# Biaxial strain in the (001) plane and the refractive index at 589 nm of Ba2CuO3 (Immm)

For Ba2CuO3 (Immm), which biaxial strain in the (001) plane gives a refractive index at 589 nm of 2.265, within 0.005? Each run is a PBEsol calculation in VASP. The set of possible settings is fixed. It consists of 0, +1.2, +2.4 and +3.6 %.

At +3.6 %, the first run gives 2.168. A value that is too low at an end setting leaves one direction open. The search takes that direction. +1.2 % gives 2.232. From the last two runs, a straight line puts the target at about 0.0 %. At 0 % the value is 2.266. The target was 2.265. This result is within the tolerance, so the search ends.